Using PET-OMat-S in UPET, we search for the biaxial strain in the (001) plane at which the strain normal to the plane of CoSi (P2_13) equals −0.631 % to within 0.080 %. Here the choice is limited: a run can be performed at -1, -0.5, +0.5 and +1 %, and at no other setting.

Starting at −1 %, we obtain 0.835 %. So far the result is too high. Physics tells us that a crystal that is stretched in a plane usually gets thinner across it, and following that hint we move to −0.5 %, where the value comes out at 0.407 %.

If we draw a straight line through the last two results, it meets the target at roughly +0.71 %. We therefore run at +0.5 %, the closest setting available, and obtain −0.399 %. A linear estimate from the last two runs places the target near +0.79 %. The nearest setting we can use is +1 %, and there the calculation gives −0.779 %. The neighbouring settings +0.5 % and +1 % give results on either side of the target of −0.631 %, yet neither falls within the tolerance. The closer of the two is +1 %, with −0.779 %, and a straight line between the two results would reach the target at about +0.81 %.